We look for a crystal with an effective hole mass of 1.38 mₑ, within 0.09 mₑ, among 11 crystals that contain indium. Each candidate is calculated separately with AM05, using VASP. Earlier calculations provide the band gap for every candidate. These values are collected in the following table.

| candidate | structure | band gap (eV) |
|---|---|---|
| AlInB2O6 | R-3 | 4.08 |
| YAlIn2O6 | R3 | 2.38 |
| AlIn2N3 | P3m1 | 0.38 |
| AlInSe2 | Pmn2_1 | 1.27 |
| AlGaInAs3 | C222_1 | 0.55 |
| ScAlIn2N4 | Cm | 1.36 |
| Sc2AlIn2N5 | R-3m | 1.32 |
| Al3InSb2AsP | Cm | 0.77 |
| AlGaIn2Se4 | Pm | 1.07 |
| Y2ScInN4 | P2/m | 0.71 |
| YV2InO8 | I-4 | 1.96 |

Among crystals that contain indium, a larger band gap has mostly gone together with a larger effective hole mass in earlier results, and the search uses this as a guide. The first calculation, for Y2ScInN4, yields an effective hole mass of 0.40 mₑ. To raise the value toward the target, we move to a larger band gap with YV2InO8, whose band gap is 1.96 eV. Its result is 2.32 mₑ. Joining the last two results with a straight line points to a band gap of about 1.35 eV. Among those still untried, ScAlIn2N4 (1.36 eV) is nearest, and its result is 1.39 mₑ. The result falls within the tolerance, so this crystal is the one sought, found after three runs.